At what biaxial strain in the (100) plane does the in-plane stress of Sc4AlGaN6 (P4/nmm) reach −3.47 GPa within 0.70 GPa? Runs with PBEsol in VASP settle this. Calculations are available only at -1.5, -0.75, +0.75 and +1.5 %, so the answer must be chosen from these settings.

A first calculation at +0.75 % yields 3.62 GPa. The value so far is too high. Since more stretching needs more tensile stress, the next run uses −1.5 %, which gives −7.79 GPa. A straight line through the last two runs reaches the target near −0.65 %. The nearest available setting, −0.75 %, gives −3.80 GPa. The target of −3.47 GPa is thereby reached within the tolerance, after three runs in total.